Tuning the volume per atom of AlB2N3 (Cmc2_1) by pressure

The question here is which pressure gives AlB2N3 (Cmc2_1) a volume per atom of 7.123 Å³, within 0.020 Å³. We calculate the volume per atom with r2SCAN, using VASP. For this question, the available settings are 0, 4, 8, 12 and 16 GPa, and we cannot compute any values in between.

We begin with a run at 0 GPa, which gives 7.231 Å³. The current value is too high, and pressure lowers the volume per atom. The next setting is therefore 4 GPa. It returns 7.136 Å³. With 7.136 Å³ at 4 GPa, the search reaches its target. It needs two runs.